## Finding the pressure at which BaNaTiBiO6 (F-43m) reaches a target density

This search varies the pressure for BaNaTiBiO6 (F-43m) until its density comes within 0.020 g/cm³ of 6.886 g/cm³. Each run uses LDA in the unnamed code. Runs are possible only at 0, 3, 6 and 12 GPa.

Starting at 0 GPa, the calculation returns 6.648 g/cm³. With the value too low, the search turns to 6 GPa, because pressure raises the density. The run gives 6.878 g/cm³. This lies within the tolerance, so the search ends after two runs.